Problem: from 11 crystals of space group F-43m that contain zinc, find a crystal with a Young's modulus of 20 GPa (tolerance 5 GPa). The Young's modulus is computed with MACE-MPA-0 in MACE 0.3.16 for one candidate at a time. Values of mean nearest-neighbour distance, known from earlier calculations, are as follows for each candidate.

```
candidate   mean nearest-neighbour distance (Å)
ZnAl5O8                                    1.89
ZnIn4CdS8                                  2.52
HfTaZnRe                                   2.79
CaZnRh4O8                                  2.07
ZnCoRuGe                                   2.56
MgZnIn4O8                                  2.09
HfZn4SnO8                                  2.03
CaLiZn2                                    2.91
MgZnAl4Te8                                 2.76
Zn8SeS6O                                   2.25
MgZnAl4S8                                  2.40
```

For crystals of space group F-43m that contain zinc, earlier results suggest that a larger mean nearest-neighbour distance usually comes with a lower Young's modulus, so the choice follows that trend.

1. First, ZnCoRuGe is calculated, with a Young's modulus of 178 GPa.
2. The value is too high. Moving to a larger mean nearest-neighbour distance, we calculate CaLiZn2, whose mean nearest-neighbour distance is 2.91 Å, and obtain 21 GPa.

This matches the target of 20 GPa within the tolerance. The crystal sought has been found.